Out of 8 crystals of space group P6_3/mmc that contain nitrogen, we want one whose maximum atomic spin moment comes to 1.80 μB, with a tolerance of 0.07 μB. The maximum atomic spin moment is computed with PBEsol in Quantum ESPRESSO 7.5, one candidate after another.

For each candidate, the mean nearest-neighbour distance is known from previous calculations:

```
candidate  mean nearest-neighbour distance (Å)
Cr4AlN3                                   2.06
Ti4CrN3                                   2.16
CrMo2N                                    2.26
VBeN2                                     1.94
Zr2VN                                     2.42
Zr2CrN                                    2.40
MnBeN2                                    1.90
MgVN2                                     2.06
```

Earlier results for crystals of space group P6_3/mmc that contain nitrogen show that those with a larger mean nearest-neighbour distance mostly have a larger maximum atomic spin moment. We use this to guide the choice.

For MnBeN2, the first crystal we try, the result is 0.98 μB. The value is below the target, so we go to a larger mean nearest-neighbour distance. Ti4CrN3, with 2.16 Å, gives 2.17 μB. We are above the target. The next crystal, Cr4AlN3, has a smaller mean nearest-neighbour distance (2.06 Å) and gives 1.80 μB. With this result, the crystal we were after has been found.